## Search over the biaxial strain in the (010) plane for a target band gap of WSb2O6 (Aea2)

The question addressed here was at which biaxial strain in the (010) plane the band gap of WSb2O6 (Aea2) would equal 1.54 eV to within 0.04 eV. It was answered with PBEsol calculations in VASP. The grid of settings comprised 0, +1.5, +3 and +4.5 % only.

The initial setting was 0 %, giving 1.07 eV. The starting run was made at the end of the available range, and its value was too low. Only settings on one side were left, and +3 % was tried next. It gave 1.55 eV. The result met the target of 1.54 eV within the tolerance, so no further runs were made.